Locating a crystal with a set gap between filled and empty levels among rubidium-doped crystals

This report covers a search among 8 rubidium-doped crystals for a gap between filled and empty levels of 2.1 eV within 0.2 eV. Each candidate is calculated separately with PBEsol in GPAW 26.7.0.

Earlier calculations give the following values of distance to the site's neighbours for the candidates.

| candidate | crystal structure | defect | mean distance to neighbours (Å) |
|---|---|---|---|
| K2NaCl3 | P-3m1 | Rb-doped, cell of 24 atoms | 3.16 |
| K2PtH4 | I4/mmm | Rb-doped, cell of 28 atoms | 2.89 |
| CsSi | I4_1/acd | Rb-doped, cell of 32 atoms | 3.78 |
| BaCu2S2 | I4/mmm | Rb-doped, cell of 25 atoms | 3.27 |
| KMgH3 | cubic perovskite | Rb-doped, cell of 40 atoms | 2.84 |
| K4HgP2 | R-3m | Rb-doped, cell of 28 atoms | 3.65 |
| CsH | rock salt | Rb-doped, cell of 54 atoms | 3.03 |
| KHF2 | I4/mcm | Rb-doped, cell of 32 atoms | 2.82 |

Earlier results for rubidium-doped crystals show that those with a larger distance to the site's neighbours mostly have a smaller gap between filled and empty levels. This guides the choice of candidates.

The first candidate is Rb-doped BaCu2S2. Its gap between filled and empty levels comes out as 0.0 eV. The value falls short of the target. Next is Rb-doped K2PtH4, which has a smaller distance to the site's neighbours (2.89 Å). Result: 2.6 eV. By a linear estimate the target corresponds to a distance to the site's neighbours of about 2.96 Å. The nearest remaining candidate, Rb-doped CsH (3.03 Å), gives 2.1 eV. This is the crystal that was looked for, and the search ends.